**Matching a target transverse speed of sound within crystals that contain rhenium**

We search 11 crystals that contain rhenium for a transverse speed of sound of 2.2 km/s, within 0.1 km/s, with one MACE-MPA-0 calculation in MACE per candidate. The mean atomic mass of each candidate is already known:

| candidate | structure | mean atomic mass (u) |
|---|---|---|
| ReMoSbS2 | Pm | 93.6 |
| ReW3 | P4_2/mmc | 184.4 |
| TiTaNb2Re4 | P2_1/m | 144.9 |
| TaReTe2S2 | Imm2 | 114.4 |
| Re2WO9 | P-3m1 | 58.4 |
| YRe2SiB | Cmcm | 100.0 |
| Ta2ReW3 | Cmm2 | 183.3 |
| FeCuRe2 | Pmm2 | 123.0 |
| NbReW | Cmme | 154.3 |
| Re3MoO12 | Im-3m | 52.9 |
| ReW2O9 | P-3m1 | 58.2 |

For crystals that contain rhenium, earlier results indicate that the transverse speed of sound is mostly lower where the mean atomic mass is higher. This guides the choice.

Re3MoO12 comes first and gives 4.1 km/s.

Being too high, the result calls for a higher mean atomic mass. TiTaNb2Re4, with 144.9 u, gives 2.8 km/s.

Too high. The next candidate has a higher mean atomic mass: Ta2ReW3, at 183.3 u, gives 2.5 km/s.

The value exceeds the target, so ReW3, with a higher mean atomic mass of 184.4 u, comes next and gives 2.2 km/s.

The search therefore ends here, with this crystal as the one sought.